Data on LiHO (R3m): strain along [0001] under uniaxial stress and the resulting minimum direct gap

The question is which strain along [0001] under uniaxial stress gives LiHO (R3m) a minimum direct gap of 4.813 eV, within 0.004 eV. It is answered by calculations with PBEsol, carried out in VASP 6.6.1. Calculations are available only at the following settings: -4.5, -3, -1.5 and 0 %.

The first run, at 0 %, gives 4.726 eV. With the first value too low at an end of the available range, all remaining settings lie on one side of it. Next comes −1.5 %, at which the result is 4.760 eV.

On a straight line through the two latest runs, the target falls at about −3.8 %. At −4.5 %, the nearest setting, the value is 4.813 eV. This is within the tolerance, and the search ends after three runs.